### Screening crystals of two elements for a chosen bulk modulus

The aim is to find, among 11 crystals of two elements, a crystal whose bulk modulus is 54.79 GPa to within 7.00 GPa. Each candidate is calculated in turn with SevenNet-0+D3(BJ) using SevenNet.

The table below lists the mean nearest-neighbour distance for each candidate, taken from earlier calculations.

```json
[
  {"candidate": "MgCl2 (CdI2 type)", "mean nearest-neighbour distance (Å)": 2.50},
  {"candidate": "BiBr3 (C2/m)", "mean nearest-neighbour distance (Å)": 2.88},
  {"candidate": "Bi2Se3 (R3m)", "mean nearest-neighbour distance (Å)": 2.90},
  {"candidate": "CdSe (wurtzite)", "mean nearest-neighbour distance (Å)": 2.65},
  {"candidate": "InN (wurtzite)", "mean nearest-neighbour distance (Å)": 2.17},
  {"candidate": "Sn3N4 (P6_3/m)", "mean nearest-neighbour distance (Å)": 2.05},
  {"candidate": "BeBr2 (Ibam)", "mean nearest-neighbour distance (Å)": 2.19},
  {"candidate": "GaN (wurtzite)", "mean nearest-neighbour distance (Å)": 1.95},
  {"candidate": "ZnO (zinc blende)", "mean nearest-neighbour distance (Å)": 1.99},
  {"candidate": "AlN (wurtzite)", "mean nearest-neighbour distance (Å)": 1.89},
  {"candidate": "MgBr2 (CdI2 type)", "mean nearest-neighbour distance (Å)": 2.68}
]
```

The choice of candidates is guided by earlier results for crystals of two elements, in which a larger mean nearest-neighbour distance has mostly gone together with a lower bulk modulus. The first candidate is BiBr3, and its bulk modulus comes out at 11.52 GPa. As the result lies below the target, the search continues with CdSe, where the mean nearest-neighbour distance is smaller at 2.65 Å, and obtains 50.53 GPa. Since this meets the target value 54.79 GPa, the search is finished.